Among 11 crystals of three elements, we seek one whose band gap equals 5.8 eV within 0.2 eV, evaluating the candidates one after another with HSE06@PBE in GPAW. Before these calculations, the structures had been relaxed with PBE.

The candidates and their known mean atomic mass are listed below.

| candidate | mean atomic mass (u) |
|---|---|
| Pb4TeS3 (Cc) | 131.6 |
| HfWO5 (Pmn2_1) | 63.2 |
| ZnCO3 (R-3c) | 25.1 |
| KBiS2 (R-3m) | 78.0 |
| ZrHfSe4 (P-4m2) | 97.6 |
| Al3GaO6 (R3) | 24.7 |
| HfGe5N8 (F-43m) | 46.7 |
| Zr3GeO8 (Cmmm) | 39.5 |
| K5AgS3 (P-62m) | 44.4 |
| ZrHfO4 (I4_1/a) | 55.6 |
| Y2Mg3As4 (P-43m) | 61.2 |

For crystals of three elements, earlier results indicate that the band gap is mostly smaller where the mean atomic mass is higher, and the search made use of this.

For the first candidate, KBiS2, the calculation gives 2.1 eV. With the result too low, the search moves to Al3GaO6, whose mean atomic mass of 24.7 u is lower, and obtains 6.3 eV. A straight line through the last two results puts the target at a mean atomic mass of about 31.0 u. Of the remaining candidates, ZnCO3 comes closest (25.1 u), and it gives 5.7 eV. That places it within the tolerance, and the search concludes after three runs.